Here's the question: at which strain along [111] under uniaxial stress does the mean nearest-neighbour distance of BP (zinc blende) reach 1.961 Å, to within 0.001 Å? We answer it with TPSS calculations in VASP. The runs available to us cover -1, -0.5, 0, +0.5 and +1 %, and nothing in between.

At 0 %, the first calculation comes out at 1.968 Å. We are too high at this point. The physics helps here: stretching a crystal usually moves its atoms apart. So we move to -1 %, and that gives 1.953 Å. If the change were linear, the target would be at about -0.47 %. Nearest to that is -0.5 %, and the run there gives 1.961 Å. Close enough to 1.961 Å, and the search ends after three runs.